This part of the data set asks at which biaxial strain in the (0001) plane the volume per atom of MnCoC2O6 (R-3) reaches 10.20 Å³, within 0.01 Å³. The answer comes from calculations with PET-OMat-S in UPET. Within this data set, results can only be looked up at -2.25, -1.5, -0.75 and 0 %.

The search starts at -2.25 %, where the result is 9.98 Å³. At this point the value is too low. The search continues on the side given by the fact that stretching a crystal usually gives it more volume, which leads to -1.5 % and a result of 10.05 Å³.

A straight line through the last two runs reaches the target at about +0.11 %. The nearest available setting is 0 %, which gives 10.21 Å³. This is within the tolerance, and the search ends after three runs.